## Lattice parameter c of SiSn (I-4m2) as a function of pressure

This section finds the pressure giving SiSn (I-4m2) a lattice parameter c of 2.9627 Å, within 0.0040 Å, using PET-OMAD-S calculations in UPET. The permitted settings are 0, 2, 4 and 6 GPa. No other values can be requested.

Run 1: 0 GPa, result 2.9907 Å.

The current value is too high. Since pressure usually shortens the lattice parameters, the next setting is 2 GPa, which gives 2.9623 Å.

This value meets the target within the tolerance, and the search is finished after two runs.

Interpolation between runs places exactly 2.9627 Å at about 1.97 GPa.